This search covers 11 crystals of four elements. The goal is a mean nearest-neighbour distance of 2.68 Å, within 0.03 Å. Candidates are calculated one at a time with PET-OMat-S in UPET 0.3.1.

The table below lists the candidates with their known mean atomic mass.

| candidate | mean atomic mass (u) |
|---|---|
| Zr2HfW3N6 (P-6) | 83 |
| Zn6TeSe3S2 (Cm) | 68 |
| HfV2MoO8 (C222) | 42 |
| SrCaNb2O6 (P4/mmm) | 41 |
| ScGaB2N4 (P-42m) | 24 |
| Mn2Fe3Ni4Pt3 (Pm) | 91 |
| ZnHg2Te2S (P3m1) | 126 |
| MgScGaO4 (R3m) | 29 |
| Nb2CoCuSn2 (P3m1) | 91 |
| Al2Ga3InN6 (P31m) | 38 |
| InNiAgPd (P3m1) | 97 |

For crystals of four elements, earlier results link two properties. A higher mean atomic mass mostly comes with a larger mean nearest-neighbour distance. We pick candidates with this in mind.

The first candidate is MgScGaO4. Its mean nearest-neighbour distance comes out as 1.99 Å. We are below the target. Next is InNiAgPd, with a higher mean atomic mass of 97 u. Its result is 2.68 Å. The value agrees with 2.68 Å within the tolerance. So this crystal is the one we wanted.